# Matching a formation energy within crystals of four elements

We search 17 crystals of four elements for a formation energy of −1.333 eV/atom within 0.100 eV/atom, running r2SCAN+D3(BJ)-ATM in the unnamed plane-wave code for one candidate after another.

The mean nearest-neighbour distance of each candidate is known from earlier calculations:

```json
[
  {"candidate": "ZnAg2SnS4 (Pmn2_1)", "mean nearest-neighbour distance (Å)": 2.385},
  {"candidate": "Mg3ZnSn2O8 (R-3m)", "mean nearest-neighbour distance (Å)": 1.998},
  {"candidate": "Cd2GeSnAs4 (I-4)", "mean nearest-neighbour distance (Å)": 2.511},
  {"candidate": "Ti2NbWO8 (Cm)", "mean nearest-neighbour distance (Å)": 1.942},
  {"candidate": "SbI3Cl5F3 (P1)", "mean nearest-neighbour distance (Å)": 2.224},
  {"candidate": "Al5GaIn2As8 (I-4m2)", "mean nearest-neighbour distance (Å)": 2.477},
  {"candidate": "ScAlIn2N4 (Fmmm)", "mean nearest-neighbour distance (Å)": 2.170},
  {"candidate": "YTaSi2O8 (I-4m2)", "mean nearest-neighbour distance (Å)": 1.713},
  {"candidate": "TaWTeS3 (P3m1)", "mean nearest-neighbour distance (Å)": 2.492},
  {"candidate": "LaYAl2O6 (P4/mmm)", "mean nearest-neighbour distance (Å)": 2.006},
  {"candidate": "Sr2HfNbO6 (P4/mmm)", "mean nearest-neighbour distance (Å)": 2.194},
  {"candidate": "HfWCN (P3m1)", "mean nearest-neighbour distance (Å)": 2.209},
  {"candidate": "CaPdS2O (Cmcm)", "mean nearest-neighbour distance (Å)": 2.191},
  {"candidate": "Al2SiGeO7 (Cm)", "mean nearest-neighbour distance (Å)": 1.694},
  {"candidate": "In2Au2SeS3 (C2)", "mean nearest-neighbour distance (Å)": 2.400},
  {"candidate": "K3Ta2NbSe9 (P4/mmm)", "mean nearest-neighbour distance (Å)": 2.739},
  {"candidate": "Na2LiRh3O6 (C2/m)", "mean nearest-neighbour distance (Å)": 2.111}
]
```

In earlier results for crystals of four elements, the formation energy is mostly higher where the mean nearest-neighbour distance is larger. The search relies on this within these crystals.

The first candidate is HfWCN, with a formation energy of −0.717 eV/atom. The result is above the target. We move to a smaller mean nearest-neighbour distance and try Na2LiRh3O6 (2.111 Å), which gives −1.391 eV/atom. It is the crystal that was looked for, found after two runs.